**Tuning the lattice parameter c of TaVN2 (Pmm2) by share of N replaced by C**

The question for TaVN2 (Pmm2) is which share of N replaced by C puts its lattice parameter c at 4.9699 Å, allowing 0.0080 Å either way. We find out with PBEsol calculations in the unnamed code. Only the settings 0, 25, 50 and 75 % were available for the calculations.

We start at 25 %, which gives 4.9161 Å.

The result falls short of the target, and one run gives no direction, so the next run is at 0 %. It gives 4.8766 Å.

Going by a straight line through the last two runs, the target lies at about 59 %. So the next run is at 50 %, the nearest possible setting, which gives 4.9529 Å.

We are closer, but not there yet, so we continue in the same direction to 75 %, which gives 4.9924 Å.

The search ends without a match. The target of 4.9699 Å falls between the results for the neighbouring settings 50 % and 75 %, but both miss it by more than the tolerance. Of the two, 50 % comes closest with 4.9529 Å, and a straight line between them meets the target at about 61 %.